In this exercise, we look for the share of Te replaced by Se at which MgTe (wurtzite) has a density of 3.54 g/cm³, to within 0.03 g/cm³. The calculations use LDA in CP2K. You can only run the calculation at the following settings: 0, 66.7, 83.3 and 100 %.

Our first run is at 83.3 %. The result is 3.43 g/cm³. This value is below the target. With only one point, the direction is not yet clear, so we try 100 % next and get 3.31 g/cm³. From a straight line through the last two points, the target should lie near 68 %. The closest setting we can use is 66.7 %, and there the result is 3.53 g/cm³. This lies within the tolerance of the target, so no further runs are needed.